### A crystal with a given effective electron mass among crystals that contain gallium

We look among 13 crystals that contain gallium for an effective electron mass of 0.48 mₑ within 0.01 mₑ, calculating one candidate after another with mBJ in VASP 6.6.1. Each structure was first relaxed with r2SCAN.

From earlier calculations, the candidates have the following minimum direct gaps.

\begin{tabular}{lrr}
\hline
candidate & structure & minimum direct gap (eV) \\
\hline
Al3Ga3SbAs5 & Cm & 1.3 \\
Ga4Cl7 & R-3m & 3.7 \\
Al3GaO6 & Cm & 5.9 \\
ScGa2In3N6 & C2/m & 2.6 \\
ScAlGa2O6 & Cm & 5.1 \\
Ga2CdSe4 & I-4 & 2.6 \\
AlGaIn2S5O & Cm & 1.8 \\
Ga3As2P & Cmc2\_1 & 1.8 \\
GaInS2 & I222 & 0.6 \\
Al2Ga3InN6 & Cm & 2.7 \\
Al3GaSe6 & Cm & 1.8 \\
GaAg2BiO4 & P-3m1 & 2.6 \\
Al3GaS6 & Cm & 2.7 \\
\hline
\end{tabular}

In earlier results for crystals that contain gallium, minimum direct gaps and effective electron masses mostly rise together, a larger minimum direct gap going with a larger effective electron mass. This guides the choice.

Start with GaAg2BiO4: 0.45 mₑ. Too low, hence Al2Ga3InN6, with minimum direct gap 2.7 eV, which is larger. It gives 0.27 mₑ. Al2Ga3InN6 moves away from the target, so minimum direct gap is not the only factor. Continuing. To bring the value up, I chose ScAlGa2O6, with a larger minimum direct gap of 5.1 eV, and it gave 0.48 mₑ. This is the crystal sought. The search took three runs.